Ni3PtSi4 (Pm): adjusting biaxial strain in the (001) plane to reach a chosen density

Using PBEsol in GPAW 26.7.0, we look for the biaxial strain in the (001) plane at which the density of Ni3PtSi4 (Pm) comes to 7.925 g/cm³, with a tolerance of 0.006 g/cm³. The calculations are possible at 0, +0.5, +1 and +1.5 % and at no other setting.

We start at +0.5 % and obtain 7.883 g/cm³.

The current value is too low, and stretching a crystal usually lowers its density. The next setting is therefore 0 %. It returns 7.922 g/cm³. This meets the target of 7.925 g/cm³ within the tolerance, and the search finishes after two runs.